Screening of crystals of space group P4/mmm that contain phosphorus for a target density

A density of 17.523 g/cm³, to within 0.100 g/cm³, is sought among 15 crystals of space group P4/mmm that contain phosphorus. One candidate at a time is calculated with PBE in VASP.

Known values of the mean atomic mass are given for all candidates in the following table.

```
candidate  mean atomic mass (u)
Ba3ZnP2O                   79.3
Ba3ZnP2Se                  88.3
Ba3NiP2O                   78.4
LiPSe2                     49.0
YPbPTe                    113.7
Ba2NbPO6                   49.5
Sc2PBrCl2                  45.3
Sc2PBr3                    60.1
Sc2PCl3                    37.9
CsLaP2O7                   40.5
LiZr2PO6                   31.6
HgPt5P                    172.4
Ba3ZnP2S                   81.6
Sc2PI3                     83.6
Mg2CdPI3                   81.8
```

The choice is guided by earlier results for crystals of space group P4/mmm that contain phosphorus, in which the density is mostly higher where the mean atomic mass is higher.

The first crystal calculated is LiPSe2, with a density of 4.450 g/cm³. Too low a value calls for a higher mean atomic mass, and HgPt5P, with 172.4 u, is calculated next, yielding 17.563 g/cm³. The crystal looked for is thus identified, its result matching the target of 17.523 g/cm³.